# Searching among crystals of space group Imm2 that contain nickel for a chosen degree of spin polarisation near the Fermi level

Which of 8 crystals of space group Imm2 that contain nickel has a degree of spin polarisation near the Fermi level of 58.1 %, within 1.0 %? Calculations with PBE in VASP 6.6.1, one candidate at a time, can find out.

The table below lists the mean nearest-neighbour distance of each candidate, taken from earlier calculations.

\begin{tabular}{lr}
\hline
candidate & mean nearest-neighbour distance (Å) \\
\hline
CoNiPt & 2.57 \\
Co3NiCu & 2.45 \\
FeCoNi & 2.47 \\
CrNiTe2 & 2.70 \\
ZnCdNiO3 & 2.02 \\
Fe2CoNi & 2.47 \\
CoNi2Cu4 & 2.48 \\
FeNiPt & 2.60 \\
\hline
\end{tabular}

Among crystals of space group Imm2 that contain nickel, a larger mean nearest-neighbour distance has mostly gone together with a lower degree of spin polarisation near the Fermi level in earlier results, and that pattern guides the search.

The search starts with ZnCdNiO3, which gives 90.5 %. Above the target, then. Next in line is Co3NiCu, chosen for its larger mean nearest-neighbour distance of 2.45 Å, and it gives 69.6 %. Going by a straight line through the last two results, the target should sit at a mean nearest-neighbour distance of about 2.69 Å. Next comes CrNiTe2 (2.70 Å), giving 10.3 %. A linear estimate aims at a mean nearest-neighbour distance of about 2.50 Å, and CoNi2Cu4, at 2.48 Å, is the nearest candidate remaining. It gives 59.0 %. This crystal fits, and the search ends here.